The goal is a lattice parameter a of 4.1341 Å, within 0.0100 Å, for Bi5SbTe9 (single layer). The setting to adjust is the share of Te replaced by Se, and each run uses r2SCAN in the unnamed code. Keep in mind that calculations are possible at 0, 11.1, 66.7, 77.8 and 100 % only.

At 11.1 %, the first run gives 4.3582 Å. The value is too high. One run alone does not tell the direction, so we try 77.8 % next and get 4.1923 Å.

The last step went the right way but not far enough, so the next run is at 100 %. It gives 4.1349 Å. This result lies within the tolerance, and the search ends here.